### Finding the pressure that gives LiMg (CsCl type) a chosen lattice parameter a

This search looks for the pressure that gives LiMg (CsCl type) a lattice parameter a of 3.363 Å, to within 0.009 Å. Each run is a PBE calculation in SIESTA. Runs can be made at 0, 1.5, 3 and 6 GPa only.

A first calculation at 0 GPa yields 3.428 Å. The last result was too high. In general, pressure usually shortens the lattice parameters. This led to 3 GPa as the next setting, with a result of 3.324 Å.

By a linear estimate, the target lies at about 1.9 GPa. The run is made at 1.5 GPa, the nearest possible setting. It yields 3.369 Å. This is close enough to the target. The search took three runs in all.